Effect of biaxial strain in the (10-10) plane on the maximum zone-centre phonon frequency without LO shift of InAgPCl (P3m1)

Calculations with revPBE, performed in SIESTA, are used to determine the biaxial strain in the (10-10) plane at which InAgPCl (P3m1) attains a maximum zone-centre phonon frequency without LO shift of 307.7 cm⁻¹, within 0.7 cm⁻¹. Runs are restricted to the settings 0, +1.5, +3 and +4.5 %.

A first calculation at +3 % gives a value of 302.9 cm⁻¹. With the value too low and the trend unknown, the next run is placed at +4.5 %, giving 299.4 cm⁻¹.

Drawing a straight line through the two latest results gives about +0.9 % for the target. The run is made at +1.5 %, the nearest available setting, and yields 307.6 cm⁻¹. This result lies within the tolerance, and the search ended.

All calculations described above are summarized below in chronological order.

```
strain (%),"max. phonon at Γ, no LO shift (cm⁻¹)"
3,302.9
4.5,299.4
1.5,307.6
```